# Screening of crystals of space group Pm-3m for volume per atom

The objective is to find, among 15 crystals of space group Pm-3m, a crystal whose volume per atom is 33.34 Å³ within 0.90 Å³. Each candidate is calculated separately with LDA in VASP 6.6.1. Known values of the mean atomic mass for the candidates are as follows.

```json
[
  {"candidate": "Bi", "mean atomic mass (u)": 209},
  {"candidate": "La", "mean atomic mass (u)": 139},
  {"candidate": "Li3TeH", "mean atomic mass (u)": 30},
  {"candidate": "LaPd3B", "mean atomic mass (u)": 94},
  {"candidate": "Mg3SnO", "mean atomic mass (u)": 42},
  {"candidate": "Ta", "mean atomic mass (u)": 181},
  {"candidate": "La3AlBi", "mean atomic mass (u)": 131},
  {"candidate": "AlH4", "mean atomic mass (u)": 6},
  {"candidate": "AlFe3B", "mean atomic mass (u)": 41},
  {"candidate": "S", "mean atomic mass (u)": 32},
  {"candidate": "CaB6", "mean atomic mass (u)": 15},
  {"candidate": "Na3TeH", "mean atomic mass (u)": 40},
  {"candidate": "Y", "mean atomic mass (u)": 89},
  {"candidate": "Na3HSe", "mean atomic mass (u)": 30},
  {"candidate": "Ca3AsP", "mean atomic mass (u)": 45}
]
```

Within crystals of space group Pm-3m, earlier results show a larger volume per atom for most of those with a higher mean atomic mass. This serves as a guide in choosing among the candidates.

The initial candidate is Li3TeH, which gives 13.60 Å³. With the result too low, a candidate with a higher mean atomic mass is selected, namely La at 139 u. It yields 31.39 Å³. The result lies below the target, so Ta is taken next because of its higher mean atomic mass of 181 u. It gives 19.40 Å³. The result for Ta moved away from the target, contrary to the rule of thumb. This indicates that the mean atomic mass is not the sole factor. The search continues. Since the result falls short of the target, the next candidate should have a higher mean atomic mass. This is Bi (209 u), which gives 32.74 Å³. The search is therefore complete, with this crystal as the result after four runs.